This section determines the pressure at which the band gap of Sc2AlInN4 (Pmmm) equals 0.833 eV to within 0.005 eV, using PBE calculations in VASP 6.6.1. The calculations were performed on structures relaxed beforehand with PBEsol. Runs can be performed at 0, 5, 10, 15 and 20 GPa and at no other settings.

The search begins at 0 GPa, where the value is 0.861 eV. The search began at an extreme of the available settings. The value obtained there was too high, which leaves only settings on one side. Of these, 5 GPa is taken next and gives 0.836 eV. This value meets the target of 0.833 eV within the tolerance, and no further run is needed.